Task: among 9 crystals of space group Pm that contain nitrogen, find one with a band gap of 0.649 eV, within 0.040 eV. Method: PBEsol. Program: VASP 6.6.1. One candidate per run.

Known values of mean nearest-neighbour distance from earlier calculations are given in the table for each candidate.

```
candidate   mean nearest-neighbour distance (Å)
ZnAl2SnN4                                 1.922
ScZnAlSnN4                                1.983
Y2GaAsN4                                  1.999
Al2Ga2As3N                                2.195
ZnIn2SnN4                                 2.069
K2S3N2O3                                  1.714
Zr3SiGe2N8                                1.877
ZnGa2SnN4                                 1.960
Zr3Hf3C2N4                                2.264
```

The choice uses a trend seen before in crystals of space group Pm that contain nitrogen. Crystals of this kind with a larger mean nearest-neighbour distance mostly have a smaller band gap.

The first candidate, Al2Ga2As3N, gives 0.000 eV. This is too low. The next choice is Y2GaAsN4, whose mean nearest-neighbour distance is smaller, at 1.999 Å. It gives 0.639 eV. It meets the target of 0.649 eV within the tolerance. The search stops after two runs.